Our target is a maximum zone-centre phonon frequency without LO shift of 564.2 cm⁻¹ for TaC (rock salt), with a tolerance of 2.0 cm⁻¹. The quantity to vary is the pressure. Calculations are done with PBE in GPAW. The allowed settings are 0, 2.5, 5, 7.5 and 10 GPa, and no others.

A first calculation at 0 GPa yields 545.0 cm⁻¹.

A first result below the target at the outermost setting leaves only one direction open. The search therefore turns to 5 GPa and finds 561.3 cm⁻¹.

The last step went the right way, but not far enough. We continue to 10 GPa. This gives 576.6 cm⁻¹.

The results at 5 GPa and 10 GPa bracket the target. The next run is at 7.5 GPa, between the two. This gives 569.1 cm⁻¹.

The settings 5 GPa and 7.5 GPa are neighbours. The target 564.2 cm⁻¹ lies between their results. Neither result is within the tolerance, however. The closer of the two is 5 GPa, with 561.3 cm⁻¹. A straight line between the two results reaches the target at about 5.9 GPa.